We are looking for a crystal among 8 films that contain gallium whose ionisation energy is 4.59 eV to within 0.05 eV. The ionisation energy is calculated for one candidate after another, using PBE in VASP 6.6.1.

We begin with what earlier calculations tell us: the band gap of every candidate, shown in the table below.

```json
[
  {"candidate": "Ga3Sb2As(110)", "crystal structure": "–", "film": "13 Å, As at the surface", "band gap (eV)": 0.39},
  {"candidate": "AlGaInAs3(010)", "crystal structure": "Imm2", "film": "8.3 Å", "band gap (eV)": 1.08},
  {"candidate": "Al2Ga2AsP3(010)", "crystal structure": "Cm", "film": "9.8 Å", "band gap (eV)": 1.56},
  {"candidate": "MgScGaO4(11-20)", "crystal structure": "R3m", "film": "6.7 Å", "band gap (eV)": 3.09},
  {"candidate": "TaGaC2(11-20)", "crystal structure": "R3m", "film": "3.4 Å", "band gap (eV)": 0.82},
  {"candidate": "GaIn4Sb5(11-20)", "crystal structure": "R3m", "film": "9.3 Å", "band gap (eV)": 0.71},
  {"candidate": "AlGaIn3As3N2(010)", "crystal structure": "Cm", "film": "7.8 Å", "band gap (eV)": 0.72},
  {"candidate": "AlGaO3(001)", "crystal structure": "C2/m", "film": "11.2 Å", "band gap (eV)": 1.34}
]
```

Among films that contain gallium, earlier results show that the ionisation energy is mostly higher when the band gap is larger. This guided which candidate we tried.

The first candidate is MgScGaO4(11-20), and its ionisation energy comes out as 5.86 eV. That lies above the target, so we move to Al2Ga2AsP3(010), which has a smaller band gap of 1.56 eV. The calculation gives 5.51 eV. Since we are above the target, we look for a smaller band gap. For AlGaIn3As3N2(010) it is 0.72 eV, and the result is 5.00 eV. We need to bring the value down, so the next crystal should have a smaller band gap. We pick Ga3Sb2As(110) (0.39 eV) and get 4.58 eV. This crystal is therefore the one we set out to find, with 4.59 eV as the target, and no further candidates needed checking.